### Which pressure gives TiSiC2 (P6_3mc) the lattice parameter c we want?

For TiSiC2 (P6_3mc), the aim is a lattice parameter c of 10.428 Å, within 0.010 Å. The question is what pressure gets there, and PBE calculations in VASP answer it. The search is confined to 0, 4, 8 and 12 GPa, as these are the only settings at which runs can be made.

Starting at 4 GPa, the calculation gives 10.323 Å.

It is well established that pressure usually shortens the lattice parameters. Given that the current value is too low, 0 GPa is the natural next choice, and it yields 10.422 Å.

That meets the target within the tolerance, so no further runs are needed.